The pressure giving a band gap of 4.3 eV ± 0.1 eV for SiHCl2 (P2_1/c) is sought. Runs are made with LDA (VWN) in FLEUR MaX-R8.1. Geometries: relaxed earlier with r2SCAN+rVV10. The available settings are limited to 0, 2, 4 and 6 GPa.

The search begins at 6 GPa, which gives 3.9 eV. Since the first run, at the outermost setting, came out too low, the search is confined to the settings on one side of it. The next run, at 2 GPa, gave 4.1 eV. The value moved toward the target without reaching it. At 0 GPa, further along, 4.3 eV is obtained. This is within the tolerance, and the search ends.

All runs are collected below in the order performed.

| pressure (GPa) | band gap (eV) |
|---|---|
| 6 | 3.9 |
| 2 | 4.1 |
| 0 | 4.3 |